# Mean nearest-neighbour distance of Ge3Te2Se (C2/m) as a function of pressure

The question is which pressure gives Ge3Te2Se (C2/m) a mean nearest-neighbour distance of 2.8483 Å, allowing 0.0030 Å. It is settled by PET-OMat-S calculations in UPET 0.3.1. The data cover the settings 0, 1, 2, 3 and 4 GPa and no others.

At 0 GPa, the starting point, the result is 2.8997 Å. So far the result is too high, and pressure usually brings the atoms closer together. The search therefore moves to 2 GPa, which gives 2.8646 Å. Drawing a straight line through the two latest results puts the target near 2.9 GPa. At 3 GPa, the nearest setting, the result is 2.8494 Å. Here the result is close enough to 2.8483 Å to fall within the tolerance, which ends the search.